# Adjustment of biaxial strain in the (100) plane to reach a specified in-plane stress for HfTi3O8 (Cmmm)

The biaxial strain in the (100) plane at which the in-plane stress of HfTi3O8 (Cmmm) reaches 6.69 GPa, within 2.00 GPa, is determined from PBEsol calculations performed with GPAW 26.7.0. No settings other than -3, -1.5, +1.5 and +3 % were available for the calculations.

At −1.5 %, a value of −9.32 GPa is obtained. +3 % was tried next, because the value so far was too low and more stretching needs more tensile stress. It gave 14.92 GPa. The target is estimated at roughly +1.5 % by a straight line through the last two points. The calculation is performed at the nearest available setting, +1.5 %, giving 8.08 GPa. The tolerance is therefore satisfied, and the search was completed after three runs.